**Finding the biaxial strain in the (100) plane that gives BaCa2AsP (P4mm) a desired volume per atom**

To find out which biaxial strain in the (100) plane gives BaCa2AsP (P4mm) a volume per atom of 36.89 Å³, within 0.07 Å³, we carry out a series of SevenNet-l3i5 calculations in SevenNet 0.13.0. Calculations are available only at the following settings: -1.6, -0.8, 0, +0.8 and +1.6 %.

We begin at +1.6 % and obtain 37.94 Å³. The value so far is too high. Since stretching a crystal usually gives it more volume, the next setting to try is 0 %, which gives 37.23 Å³.

Drawing a straight line through the two most recent results, the target lies at roughly -0.77 %. At the nearest setting, -0.8 %, the result is 36.85 Å³. Since this agrees with 36.89 Å³ within the tolerance, the search is complete after three runs.